Which biaxial strain in the (0001) plane gives Al2In3Sb3As2 (R3m) a strain normal to the plane of -0.47 %, within 0.10 %, is determined here by calculations with PBE in VASP 6.6.1. Runs could be performed at -2, -1, +1 and +2 % and at no other settings.

A first calculation at -1 % gives 0.57 %.

The value so far was too high. Since a crystal that is stretched in a plane usually gets thinner across it, the next run moved to +1 %, which gave -0.54 %.

Since this is within the tolerance of the target value, the search was complete after two runs.